A crystal with a prescribed minimum direct gap from among crystals that contain indium

The question here is which of 10 crystals that contain indium has a minimum direct gap of 0.7 eV, to within 0.1 eV. I calculated the minimum direct gap of the candidates one after another with r2SCAN+D3(BJ), using GPAW. The crystal structures were relaxed beforehand with PBEsol.

The mean atomic mass of each candidate is already known and is listed in the table below.

```
candidate          mean atomic mass (u)
GaIn3N4 (Pm)                      58.78
K2GaInCl6 (Fm-3m)                 47.54
AlGaInP3 (P3m1)                   50.74
AlGaIn2N4 (P3m1)                  47.80
NaInS2 (R-3m)                     50.48
AlInCu2Se4 (I-4)                  73.10
Al2InN3 (I-4m2)                   35.13
AlGaInSb3 (P3m1)                  96.13
AlInP2 (P-4m2)                    50.94
NaInTe2 (R-3m)                    98.25
```

The choice of candidates was guided by earlier results for crystals that contain indium, in which a higher mean atomic mass was mostly accompanied by a smaller minimum direct gap.

The first candidate was AlGaInP3, for which I obtained a minimum direct gap of 1.6 eV.

The value exceeds the target. I therefore chose a candidate with a higher mean atomic mass, namely AlInCu2Se4 (73.10 u), and obtained 0.7 eV.

With this result inside the tolerance, I identified this crystal as the one sought.